Using PBE+D3(BJ) in the unnamed plane-wave code, I looked for the pressure at which the density of Sb2Te3 (R-3m) equals 6.802 g/cm³ to within 0.040 g/cm³. The settings available to me were limited to 0, 1.5, 3, 4.5 and 6 GPa.

At 0 GPa, the result is 6.605 g/cm³. So far the value was too low. It is well established that pressure raises the density, so the next setting to try was 1.5 GPa, and it gave 6.825 g/cm³.

Since this is within the tolerance, there was no need for another run. If I interpolate between my runs, the value should be exactly 6.802 g/cm³ near 1.34 GPa.